## Search over biaxial strain in the (001) plane for a target minimum direct gap in In3AsP2 (Pmm2)

The question was at which biaxial strain in the (001) plane the minimum direct gap of In3AsP2 (Pmm2) reaches 1.429 eV, within 0.010 eV. We answered it with PBE0 calculations in VASP 6.6.1. Before these calculations, all structures had already been relaxed with r2SCAN. The possible settings were -2, -1, 0, +1 and +2 %, and runs were restricted to these.

A first run was made at 0 % and gave 1.653 eV. Because the value was too high and one run gave no direction, we made a second run at -2 %. It came out at 1.683 eV. The last step went the wrong way, so the next run was at +1 %, on the other side. It gave 1.550 eV.

The last step went the right way but not far enough, so the next run was at +2 %, further on. It gave 1.428 eV. That result met the target of 1.429 eV, and no further runs were made. Interpolated between the runs, exactly 1.429 eV would be reached at about +1.99 %.

The table below lists every run in the order it was carried out.

```
strain (%)  minimum direct gap (eV)
0                             1.653
-2                            1.683
1                             1.550
2                             1.428
```